At which thickness of a hydrogen-capped film with (10-10) faces does the ionisation energy of SiC (wurtzite) reach 5.165 eV, within 0.006 eV? To answer this I ran calculations with LDA in Quantum ESPRESSO. The calculations can only be carried out at 5.3, 8, 10.6 and 13.3 Å, so the answer is limited to these settings.

The first run, at 10.6 Å, gave 5.132 eV. Since the value was too low and the direction was not yet known, I made a second run at 13.3 Å, obtaining 5.116 eV. That moved away from the target, so I turned to 5.3 Å, on the other side, which gave 5.244 eV. The target therefore lies between the results at 5.3 Å and 10.6 Å, so the next run was at 8 Å, between the two. It gave 5.163 eV. With this result the target is met within the tolerance, after four runs.